### Search over biaxial strain in the (111) plane for a wanted volume per atom of Cs2NaBiI6 (Fm-3m)

Sought: the biaxial strain in the (111) plane at which Cs2NaBiI6 (Fm-3m) has a volume per atom of 47.248 Å³, within 0.080 Å³. Calculations with PET-MAD-S 1.6 in UPET 0.3.1. The available settings are limited to -1.5, -0.75, 0, +0.75 and +1.5 %.

At 0 % the value is 46.820 Å³. As stretching a crystal usually gives it more volume, a value that is too low points to +1.5 %. That run gives 47.657 Å³. The last two runs, joined by a straight line, put the target near +0.77 %. At +0.75 %, the closest setting available: 47.247 Å³. That matches 47.248 Å³ within tolerance, and the search stops here, after three runs.